Goal: the biaxial strain in the (010) plane at which WMoO6 (Pmm2) has a volume per atom of 13.443 Å³, within 0.050 Å³. Calculations with PBEsol in VASP. Settings other than -2, -1, 0, +1 and +2 % cannot be run.

First run at 0 %: 13.937 Å³. Stretching a crystal usually gives it more volume. With the value too high, this points to -1 %, which gives 13.707 Å³. A straight line through the last two results points to about -2.1 %. -2 % is the nearest setting and gives 13.478 Å³. The target of 13.443 Å³ is met within tolerance, so the search stops here.